Searching among crystals that contain lithium for a given band gap

Among 9 crystals that contain lithium, we seek one whose band gap is 4.6 eV, to within 0.2 eV. Each candidate is calculated in turn with PBE, using CP2K. Before these calculations, the structures were relaxed with a different method, PBEsol. We have at our disposal the mean atomic mass of each candidate, listed in the table below.

```
candidate             mean atomic mass (u)
Sr3LiIrO6 (R-3c)                     50.73
LiGeBO4 (I-4)                        22.05
LiZnSb (P6_3mc)                      64.69
Li5BiO (F-43m)                       37.10
LiBF4 (Cmcm)                         15.62
NaLiFe2Bi2 (P4mm)                    93.26
LiScTaS4 (P2/m)                      51.58
Li4NbO4 (I4/m)                       20.52
SrLi2TaNbO7 (P4/mmm)                 40.61
```

The choice is guided by a tendency seen in earlier results for crystals that contain lithium: a higher mean atomic mass mostly goes with a smaller band gap.

Starting with SrLi2TaNbO7, we obtain 1.6 eV. The result falls short of the target. We therefore turn to LiBF4, whose mean atomic mass is lower at 15.62 u, and obtain 8.6 eV. From a linear estimate based on the last two results, the target should lie at a mean atomic mass of about 29.90 u. The nearest candidate left is Li5BiO (37.10 u), which gives 0.2 eV. A straight line through the last two results puts the target at a mean atomic mass of about 25.85 u. Of the remaining candidates, LiGeBO4 comes nearest (22.05 u), and it gives 4.7 eV. The value is within the tolerance of the target, and this crystal is the one sought.